Out of 10 crystals that contain molybdenum, which one has a density of 8.4 g/cm³ (within 0.1 g/cm³)? To find out, we calculated the density for the candidates one after the other, using PBE+D3(BJ) in GPAW 26.7.0. For every candidate the mean atomic mass is already known, and we list it here.

| candidate | mean atomic mass (u) |
|---|---|
| Mo4TeSe2S5 (Pm) | 69.14 |
| W3MoSe3S5 (Pm) | 87.06 |
| ReMoTe2S2 (P3m1) | 100.25 |
| Re3MoSe3S5 (Pm) | 87.65 |
| NbMo2Se3S3 (Cm) | 68.66 |
| PtMoTe2S2 (P3m1) | 101.73 |
| TaWMo2S8 (P-6m2) | 67.76 |
| W2Mo2Te3Se5 (P3m1) | 111.44 |
| TiMoS4 (P-3m1) | 45.34 |
| TaMo2SnSe8 (P-6m2) | 93.61 |

For crystals that contain molybdenum, a higher mean atomic mass usually goes along with a higher density, based on earlier results. This helped us choose the next candidate. First we calculated TiMoS4: 4.2 g/cm³. The result is too low. ReMoTe2S2, with a mean atomic mass of 100.25 u, is a candidate with a higher mean atomic mass, and it gives 8.4 g/cm³. This matches 8.4 g/cm³ within the tolerance, so the search is over.